### Reaching a target volume per atom in Al7Ni (P-6m2) by varying the biaxial strain in the (0001) plane

We want the biaxial strain in the (0001) plane at which Al7Ni (P-6m2) has a volume per atom of 15.56 Å³. A deviation of up to 0.02 Å³ is acceptable. The calculations use PET-OMat-S in UPET 0.3.1. Only the settings 0, +0.75, +1.5 and +2.25 % are open to us.

The starting point is 0 %. There the value is 15.46 Å³. At this point the value is too low. A known fact helps here: stretching a crystal usually gives it more volume. It points the search toward +0.75 %. The value for +0.75 % is 15.57 Å³. That result is close enough to the target of 15.56 Å³. The search stops here.